# Searching crystals that contain cobalt for a target density

Among 9 crystals that contain cobalt, we looked for a density of 13.89 g/cm³, within 0.10 g/cm³. The density was computed with MACE-MPA-0 in MACE for one candidate at a time.

The table lists the mean atomic mass of each candidate, which was already known.

```
candidate       structure  mean atomic mass (u)
Fe4Co2NiPt           C2/m                  74.4
Co5Pd2               C2/m                  72.5
TaCo            CsCl type                 119.9
CoNiSi4          I4_1/amd                  38.3
Co7SiGe              P3m1                  57.0
ZrCoBi       half-Heusler                 119.7
FeCoIrSi            F-43m                  83.8
MnFeCo9Pt            P3m1                  69.7
Lu2Co3Ru3B4          Cmmm                  72.8
```

Earlier results for crystals that contain cobalt show that those with a higher mean atomic mass mostly have a higher density. We used this to guide the choice. The first candidate is ZrCoBi. Its density is 9.96 g/cm³. The result falls short of the target. TaCo, with its higher mean atomic mass of 119.9 u, gives 13.90 g/cm³. This crystal meets the target of 13.89 g/cm³, and the search ends.